**Tuning the mean nearest-neighbour distance of Zr2HfTaN4 (P3m1) through the biaxial strain in the (0001) plane**

The mean nearest-neighbour distance of Zr2HfTaN4 (P3m1) should come to 2.2349 Å, within 0.0007 Å. Runs with PBE in VASP search for the biaxial strain in the (0001) plane that gives it. Runs are possible only at -1.5, -1, -0.5 and 0 %.

A first run at 0 % yields 2.2489 Å. The current result is too high. This points to -1 %, because stretching a crystal usually moves its atoms apart, and the run at -1 % gives 2.2393 Å. The linear estimate from the last two runs is about -1.46 %, so the next run is at -1.5 %, the nearest setting: 2.2345 Å. That is close enough to the target of 2.2349 Å, and the search stops after three runs.